The question is at which pressure the density of PbTiO3 (cubic perovskite) comes to 8.53 g/cm³, within 0.03 g/cm³. The runs use PET-MAD-S 1.6+D3(BJ) in UPET. Runs are possible only at 0, 4, 8 and 12 GPa.

The first run, at 0 GPa, gives 8.35 g/cm³. Result so far: too low. From physics, pressure raises the density. The search therefore continues with 8 GPa, which gives 8.69 g/cm³. The last two runs define a straight line. It meets the target near 4.2 GPa. The closest setting is 4 GPa, which gives 8.53 g/cm³. The result is close enough to the target. No further run is needed.